The question is which biaxial strain in the (0001) plane brings the mean nearest-neighbour distance of Sr2IBrCl2 (R3m) to 3.0586 Å, with a tolerance of 0.0020 Å. It is answered with PET-MAD-S 1.6+D3(BJ) calculations in UPET. No runs can be made at settings other than 0, +1.2, +2.4 and +3.6 %.

A first run at 0 % yields 3.0324 Å.

The value so far is too low. Since stretching a crystal usually moves its atoms apart, the next setting is +2.4 %, which gives 3.0583 Å. This run is within the tolerance. No further settings are tried.